Tuning the lattice parameter a of HgCdTe2 (P3m1) through the share of Te replaced by Se

I wanted to find the share of Te replaced by Se at which HgCdTe2 (P3m1) has a lattice parameter a of 4.36 Å (tolerance 0.01 Å), so I ran LAMMPS with Stillinger-Weber at several settings. The settings available to me are 0, 12.5, 50, 75 and 100 %, and nothing in between.

I began with 0 %, which gave 4.57 Å. The value from my first run was too high, and that run had used the last setting available in that direction. That left one side only, so I tried 12.5 % and got 4.53 Å. Following a straight line through the last two results, I expected the target near 66 %. So I tried 75 %, the nearest setting, and got 4.36 Å. This meets the target of 4.36 Å within the tolerance, and I ended the search after three runs.